The task is to identify which of 10 crystals of space group Pc has a maximum zone-centre phonon frequency without LO shift within 20.0 cm⁻¹ of 282.4 cm⁻¹, calculating the maximum zone-centre phonon frequency without LO shift with PET-OMat-S in UPET for one candidate at a time. The mean atomic mass of each candidate is already known and listed below.

```
candidate   mean atomic mass (u)
Mg2SiGeN4                  25.67
TaNbSbAs                  117.63
Zn2SiGeN4                  35.94
ZrVO4                      34.36
Na2AlGaTe4                 81.64
TaNbP2                     83.95
TiVO4                      27.13
HfVO4                      48.90
ZrSnO4                     45.66
ZrWO4                      56.51
```

Earlier results show a trend for crystals of space group Pc. Those whose mean atomic mass is higher mostly have a lower maximum zone-centre phonon frequency without LO shift, and this guides the selection.

The first candidate is TiVO4, with a maximum zone-centre phonon frequency without LO shift of 756.1 cm⁻¹. Too high. Next is TaNbP2, whose mean atomic mass is higher at 83.95 u. Result: 395.2 cm⁻¹. The result exceeds the target. Moving to a higher mean atomic mass, we take TaNbSbAs (117.63 u), which gives 282.6 cm⁻¹. This crystal fits the requirement within the tolerance, which completes the search after three runs.